### Which of the crystals that contain molybdenum has the wanted density

Aim: among 12 crystals that contain molybdenum, find one with a density of 3.94 g/cm³, within 0.40 g/cm³. Candidates are calculated one by one with PBEsol in VASP.

The table gives the known mean atomic mass for every candidate.

```
candidate  structure  mean atomic mass (u)
CrMoN2         P-3m1                 43.99
HfMoC2         P-3m1                 74.62
NbAl10Mo        P312                 38.22
NiMo            P2/m                 77.32
WMo2S9         P-3m1                 55.36
Ga2Fe3Mo3       R-3m                 74.35
Mo6PbS8          R-3                 69.29
FeCoPtMo      P4/nmm                101.45
ErNbMo4        F-43m                107.33
TiMoSi2         Imm2                 50.00
WMoB4          P-6m2                 53.84
W2Mo3           Fmmm                131.11
```

Earlier results for crystals that contain molybdenum show that a higher mean atomic mass mostly goes with a higher density, which guides the choice.

First up is CrMoN2, at 8.24 g/cm³. To come down, the next choice is NbAl10Mo, whose mean atomic mass of 38.22 u is lower. It gives 4.07 g/cm³. That matches the target of 3.94 g/cm³, so this is the crystal sought, found after two runs.